### Crystals that contain sulfur: identification of a crystal with a specified volume per atom

Which of 13 crystals that contain sulfur has a volume per atom of 23.318 Å³, within 0.400 Å³? The volume per atom is calculated with LDA in CP2K, one candidate at a time. The candidates are listed with their known mean atomic masses:

| candidate | structure | mean atomic mass (u) |
|---|---|---|
| Sn3SeS2 | I4/mmm | 83.2 |
| BiSCl | Pnma | 92.2 |
| ZnCd2S3 | I-4m2 | 64.4 |
| Sn3Te2S | I4/mmm | 107.2 |
| AlGaS3 | R32 | 38.6 |
| AlInS3 | R32 | 47.6 |
| Na4SeS | P4/mmm | 33.8 |
| CuS | rock salt | 47.8 |
| Zn5Te2Se2S | Imm2 | 77.2 |
| GaTlCu2S4 | I-4 | 66.2 |
| In4Te2SeS | Pm | 103.2 |
| GeSnS2 | P4/mmm | 63.9 |
| Cd4Se3S | Pm-3m | 89.8 |

For crystals that contain sulfur, a higher mean atomic mass has mostly been found together with a larger volume per atom in earlier results. The next candidate was selected on this basis.

Starting with Sn3SeS2, a volume per atom of 23.993 Å³ is obtained. Above target, hence a candidate with a lower mean atomic mass: Zn5Te2Se2S (mean atomic mass 77.2 u) gives 23.261 Å³. Zn5Te2Se2S gives 23.261 Å³, which is accepted.